Task: find which of 15 films with (110) faces has an electron affinity of 2.20 eV within 0.10 eV, calculating the electron affinity with PBE in GPAW with local orbitals for one candidate at a time. From earlier calculations, the candidates have the following band gaps.

| candidate | crystal structure | film | band gap (eV) |
|---|---|---|---|
| PbSe(110) | rock salt | 4.4 Å | 1.55 |
| Mg2Pb(110) | antifluorite | 4.9 Å | 0.23 |
| InCuSe2(110) | I-42d | 6.2 Å | 0.89 |
| CuInS2(110) | I-42d | 5.9 Å | 0.93 |
| K2BrCl(110) | P4/mmm | 13.1 Å | 4.49 |
| NbNO(110) | I4_1md | 5.6 Å | 1.73 |
| ZnTe(110) | zinc blende | 13.1 Å | 1.59 |
| BaPbCl4(110) | – | 10 Å, Pb at the surface | 3.50 |
| LiCuH2(110) | I-42d | 4.5 Å | 1.79 |
| ScPO4(110) | I4_1/amd | 9.4 Å | 3.92 |
| MgSnPb4S6(110) | P2/m | 7.2 Å | 1.40 |
| BaCaCl4(110) | – | 10 Å, Ca at the surface | 4.33 |
| HgSe(110) | zinc blende | 11.1 Å | 0.34 |
| SiC(110) | zinc blende | 4.7 Å, H-capped | 2.79 |
| TiSnS4(110) | Imma | 5.1 Å | 0.78 |

In earlier results for films with (110) faces, band gaps and electron affinities mostly move in opposite directions, a larger band gap going with a smaller electron affinity. This guides the choice. First: PbSe(110), giving 3.07 eV. Too high, hence SiC(110), with band gap 2.79 eV, which is larger. It gives 2.38 eV. A linear estimate places the target near a band gap of 3.11 eV. Of the remaining candidates, BaPbCl4(110) (3.50 eV) is closest and yields 3.22 eV. Against the rule of thumb, BaPbCl4(110) lands further from the target. Band gap alone does not decide, and the search goes on. To come down, the search turns to a larger band gap: K2BrCl(110) (band gap 4.49 eV) yields 1.59 eV. Linear estimate from the last two results: band gap about 4.12 eV. Closest remaining: ScPO4(110) at 3.92 eV, result 3.82 eV. By a straight line through the last two results, the target lies at a band gap of about 4.33 eV, so BaCaCl4(110) (4.33 eV) is next: 2.21 eV. This crystal is therefore the answer, found after six runs.